Which of these 13 crystals that contain titanium has a formation energy of -3.399 eV/atom, within 0.100 eV/atom? We find out by calculating one candidate after another with PBEsol in Quantum ESPRESSO. Known mean nearest-neighbour distances of the candidates, from earlier calculations:

```
candidate     structure  mean nearest-neighbour distance (Å)
TiCo6Si3Ge3        P6mm                                 2.36
Ba2TiRuO6         Fm-3m                                 2.15
Zr2Ti2CN3          R-3m                                 2.19
TiW2MoGe8            Pm                                 2.59
Ti3Al          P6_3/mmc                                 2.80
TiRuGe           P4/nmm                                 2.58
HfTiO4          P-42_1m                                 1.97
ZrTiN2             C2/m                                 2.15
Ba3HfTiO7          I4mm                                 2.19
HfTi2N3             R32                                 2.13
ZrTi9Ge6           Amm2                                 2.58
Ti3Zn        Cu3Au type                                 2.80
TiCrN2             Imma                                 2.06
```

In earlier results for crystals that contain titanium, mean nearest-neighbour distance and formation energy mostly rise together: a larger mean nearest-neighbour distance, a higher formation energy. That tells us where to look.

The first run, for ZrTi9Ge6, gives -0.792 eV/atom.

Too high, so we go to a smaller mean nearest-neighbour distance: HfTiO4 (1.97 Å), which gives -3.354 eV/atom.

So this is the crystal we were looking for.